### The biaxial strain in the (0001) plane required for a given mean nearest-neighbour distance of In2Se2S (P-3m1)

The mean nearest-neighbour distance of In2Se2S (P-3m1) depends on the biaxial strain in the (0001) plane. The setting at which it reaches 2.645 Å, within 0.002 Å, is located here by calculations with LDA in CP2K. Only the settings -2, -1, 0, +1 and +2 % are accessible to calculation.

Starting at 0 %, one obtains 2.659 Å. The value obtained so far is too high. Since stretching a crystal usually moves its atoms apart, the next run is made at -1 %, which gives 2.651 Å. According to a straight line through the last two points, the target lies at about -1.7 %. Of the available settings, -2 % is nearest. It yields 2.642 Å. Although the target of 2.645 Å is enclosed by the results for -2 % and -1 %, two neighbouring settings, both miss the tolerance. The best available setting is therefore -2 %, with 2.642 Å. By linear interpolation, the target would be reached at about -1.7 %.